For W2MoSi6 (C222), we looked for the share of Si replaced by Ge at which the volume per atom was 14.07 Å³, give or take 0.09 Å³. We ran PBEsol in VASP 6.6.1 at one setting after another. We could only run calculations at 0, 16.7, 50, 83.3 and 100 %, so we limited the search to these settings.

At 100 %, the first calculation gave 14.97 Å³. We had started at one end of the range, and the result there was already too high. Because no setting lay further out on that side, the search could only continue in the other direction. The next run used 50 % and returned 14.11 Å³. That met the target: at 50 % the value was 14.11 Å³. We needed two runs in total to reach 14.07 Å³.